The task is to find which of 12 lead-doped crystals has a substitution energy of 6.973 eV, within 0.300 eV. The substitution energy is calculated for one candidate at a time, with PBE in the unnamed plane-wave code. Earlier calculations supply the distance to the site's neighbours. The table gives it for every candidate.

```
candidate	crystal structure	defect	mean distance to neighbours (Å)
TiAlO3	R-3	Pb-doped, cell of 40 atoms	2.43
Al5Mo	R-3c	Pb-doped, cell of 36 atoms	2.91
Zr3TiN4	P4/mmm	Pb-doped, +0.75% biaxial strain in the (001) plane, cell of 32 atoms	2.45
Li5Al4	C2/m	Pb-doped, cell of 72 atoms	3.02
ScB3O6	C2	Pb-doped, cell of 40 atoms	2.38
InCuSe2	I-42d	Pb-doped, cell of 32 atoms	2.85
Al4In4Sb3AsP4	R3m	Pb-doped, cell of 32 atoms	2.79
GaCuSiO4	Cc	Pb-doped, cell of 42 atoms	2.39
GaInCdSe4	I-4	Pb-doped, cell of 35 atoms	2.82
InAgSe2	I-42d	Pb-doped, cell of 32 atoms	2.96
Mg5Al3	Amm2	Pb-doped, cell of 64 atoms	3.16
Ta6In5	P6_3/mmc	Pb-doped, cell of 44 atoms	3.02
```

Among lead-doped crystals, a larger distance to the site's neighbours mostly goes with a lower substitution energy. Earlier results show this. The choice of candidate follows from it.

1. The opening candidate is Pb-doped GaInCdSe4, with a result of 1.377 eV.
2. The result is too low. Next comes Pb-doped ScB3O6, with a smaller distance to the site's neighbours of 2.38 Å. Its value is 7.062 eV.

This crystal is the one sought. The search ends.